Which of the 13 films that contain aluminium has a band gap of 1.13 eV? A result within 0.07 eV is accepted, and the band gap is obtained for each candidate separately from PBE calculations in GPAW 26.7.0. For each candidate, the mean nearest-neighbour distance has been calculated previously. These values are collected in the table.

| candidate | crystal structure | film | mean nearest-neighbour distance (Å) |
|---|---|---|---|
| Ca3Mg2Al5Si5(11-20) | – | 10 Å, Mg at the surface | 2.665 |
| AlGa2Sb3(100) | I-4m2 | 8.8 Å | 2.678 |
| AlGa2As3(100) | I-4m2 | 8.1 Å | 2.472 |
| Al3Ga3Bi2SbAs3(010) | Cm | 19.2 Å | 2.554 |
| AlBAs2(110) | C2/m | 10.5 Å | 2.077 |
| Al2CuRu(110) | P4/mmm | 8.7 Å | 2.558 |
| AlGaAu(110) | half-Heusler | 8.6 Å | 2.649 |
| Al2Ru(10-10) | – | 7 Å, Ru at the surface | 2.571 |
| Al2In3As4P(010) | Cm | 4.2 Å | 2.458 |
| NbAlO4(010) | Cmmm | 13.2 Å | 1.916 |
| ScAlN2(100) | C2/m | 13.1 Å | 2.090 |
| Al2GaAs3(100) | Imm2 | 6.1 Å | 2.473 |
| Ba2AlAs(010) | – | 8 Å, Al at the surface | 3.024 |

Earlier results for films that contain aluminium show that those with a larger mean nearest-neighbour distance mostly have a smaller band gap. This is used to guide the choice of the next candidate. A first calculation is made for Al2In3As4P(010), giving 1.76 eV. Since the result exceeds the target, the next candidate should have a larger mean nearest-neighbour distance. AlGa2Sb3(100) is chosen (2.678 Å), and 0.64 eV is obtained. The linear estimate from the last two results is a mean nearest-neighbour distance of about 2.582 Å. Since Al2Ru(10-10), at 2.571 Å, is the closest candidate remaining, it is calculated next, giving 0.00 eV. For Al2Ru(10-10), the value departs from the target instead of approaching it, which shows that the mean nearest-neighbour distance is not the only factor. The search goes on. Since the result falls short of the target, the next candidate should have a smaller mean nearest-neighbour distance. AlGa2As3(100) is chosen (2.472 Å), and 1.13 eV is obtained. The search is concluded here, as this crystal gives the required value.